The goal is a crystal with a Sommerfeld coefficient of 0.6 mJ/(K²·mol of atoms), within 0.1 mJ/(K²·mol of atoms), from among 12 crystals that contain carbon. Each candidate is computed separately using PBEsol+DMFT in w2dynamics 1.1.5 on the bands of Quantum ESPRESSO 7.5. The structures used here are those obtained by relaxation with r2SCAN. The calculations assume a paramagnet at 600 K.

The table lists the quasiparticle mass enhancement of each candidate, taken from earlier calculations.

\begin{tabular}{lrr}
\hline
candidate & structure & mass enhancement \\
\hline
Mn5C2 & C2/c & 1.62 \\
Nb4CN2 & I-4m2 & 1.09 \\
Ta3MoC4 & Pm-3m & 1.07 \\
TiTaNb2C2 & P3m1 & 1.06 \\
MoC & rock salt & 1.11 \\
Nb3CN2 & Amm2 & 1.06 \\
HfNb2C3 & P-3m1 & 1.04 \\
TiMoSiC3 & P3m1 & 1.13 \\
VMoC & P2/m & 1.16 \\
TiNbWC3 & P3m1 & 1.04 \\
W3Mo2C5 & P-6m2 & 1.03 \\
Nb6CN2 & P-31m & 1.10 \\
\hline
\end{tabular}

Previous results for crystals that contain carbon relate the two properties. Those with a larger quasiparticle mass enhancement mostly have a larger Sommerfeld coefficient, and this directs the choice.

For the first candidate, Mn5C2, the calculated Sommerfeld coefficient is 4.1 mJ/(K²·mol of atoms). The value lies above the target. Next comes W3Mo2C5, which has a smaller quasiparticle mass enhancement, namely 1.03, and gives 0.4 mJ/(K²·mol of atoms). To raise the value, a candidate with a larger quasiparticle mass enhancement is taken: TiTaNb2C2, at 1.06. The result is 1.8 mJ/(K²·mol of atoms). A value above the target calls for a smaller quasiparticle mass enhancement. The choice is HfNb2C3, whose quasiparticle mass enhancement is 1.04, and its result is 0.7 mJ/(K²·mol of atoms). The target was 0.6 mJ/(K²·mol of atoms). This crystal meets it within the tolerance, so the search stops here.